### Pressure needed to reach a target volume per atom for Al2AsP (R3m)

Sought here is the pressure that gives Al2AsP (R3m) a volume per atom of 21.1 Å³ within 0.1 Å³. The values come from LAK in VASP. Sampling is restricted to 0, 2, 4 and 8 GPa, with nothing in between.

First run: 0 GPa, giving 22.1 Å³. It is known that pressure lowers the volume per atom. With the current value too high, that points to 2 GPa, and the run there gives 21.6 Å³.

Drawing a straight line through the last two points puts the target near 4.0 GPa, so 4 GPa comes next and gives 21.1 Å³. This falls within the tolerance, so the search for 21.1 Å³ ends with three runs.

All runs described above are listed below in the order in which they were made.

| pressure (GPa) | volume per atom (Å³) |
|---|---|
| 0 | 22.1 |
| 2 | 21.6 |
| 4 | 21.1 |